Selecting among crystals of space group Cm that contain oxygen by effective electron mass

Which of 11 crystals of space group Cm that contain oxygen has an effective electron mass of 0.321 mₑ, within 0.050 mₑ? The candidates were calculated one at a time with PBEsol in VASP to answer this. Each structure entered these calculations after a prior relaxation with PBE. Earlier calculations give the minimum direct gap of every candidate, and these values are collected in the following table.

```
candidate   minimum direct gap (eV)
ZrTa2CdO8                      3.27
Zn2Al3GaO8                     2.12
NaZr2HO5                       3.20
ZrTi5N4O6                      1.64
Zn2GaIn3O8                     0.71
Sc2SiGeO7                      4.48
ZrTa2HgO8                      1.68
SiGeO4                         4.29
MgZrTa2O8                      3.29
ZnCdSn2O4                      1.16
Sc3Zn2GaO8                     2.55
```

Since earlier results for crystals of space group Cm that contain oxygen mostly pair a larger minimum direct gap with a larger effective electron mass, candidates were chosen with this in mind.

1. The first candidate is SiGeO4, whose effective electron mass comes out as 0.654 mₑ.
2. The value is too high, which points to a crystal with a smaller minimum direct gap, and ZrTa2CdO8, whose minimum direct gap is 3.27 eV, yields 1.060 mₑ.
3. The result for ZrTa2CdO8 moved away from the target, against the rule of thumb, so the minimum direct gap is evidently not all that counts. The search goes on. Being too high, the result leads to ZrTa2HgO8, a candidate with a smaller minimum direct gap of 1.68 eV. Its calculation gives 0.781 mₑ.
4. To bring the value down, the search moves to a smaller minimum direct gap and takes Zn2GaIn3O8 (0.71 eV), which gives 0.144 mₑ.
5. From a straight line through the last two results, the target should lie at a minimum direct gap of about 0.98 eV. Among the remaining crystals, ZnCdSn2O4, at 1.16 eV, is closest and gives 0.303 mₑ.

That matches 0.321 mₑ within the tolerance, so this crystal is the one being looked for.